### The thickness of a film with (110) faces needed for a given mean nearest-neighbour distance of BN (zinc blende)

The question here is at which thickness of a film with (110) faces the mean nearest-neighbour distance of BN (zinc blende) reaches 1.471 Å, within 0.003 Å. Calculations with LDA in VASP 6.6.1 answer it. Keep in mind that we can only run the calculations at 5.1, 9, 12.8 and 16.7 Å, so the answer has to be one of those settings.

I started at 12.8 Å, which gives 1.522 Å.

The value is too high, but a single run cannot show which way the setting should change. A second run at 16.7 Å gives 1.529 Å.

Moving this way made things worse. Going back to the other side, at 9 Å, gives 1.511 Å.

This is closer, but still short of the target. So I went on to 5.1 Å, which gives 1.473 Å.

The run at 5.1 Å gives 1.473 Å, which is within the tolerance. That makes four runs altogether.

For reference, here is every run in the order it was done.

```
thickness (Å)  mean nearest-neighbour distance (Å)
12.8                                         1.522
16.7                                         1.529
9                                            1.511
5.1                                          1.473
```